For CaF2 (fluorite), the share of Ca replaced by Sr that gives a mean nearest-neighbour distance of 2.400 Å within 0.007 Å is determined with PBEsol, using VASP. The available settings are limited to 0, 25, 50, 75 and 100 %.

A first run is made at 25 % and gives 2.376 Å.

The value falls short of the target. Since the direction is not known from a single run, a second run is made at 50 %, giving 2.400 Å.

This is within the tolerance, and the search ends after two runs.